Finding the pressure that gives Ga2O3 (R-3c) the wanted bulk modulus

For Ga2O3 (R-3c), the task is to tune the pressure until the bulk modulus is 270 GPa to within 3 GPa. The calculations were done with PBEsol in VASP 6.6.1. The calculations can only be done at 0, 3, 6 and 12 GPa. Any answer has to come from that set.

The first run, at 0 GPa, gives 219 GPa.

That first value was too low, and because it came from the setting at the edge of the range, there's just one direction left to try. 3 GPa came next and gave 232 GPa.

A straight line through the last two runs hits the target at about 11.8 GPa. The nearest setting available is 12 GPa, which gives 271 GPa.

That's within the tolerance, so the search is done.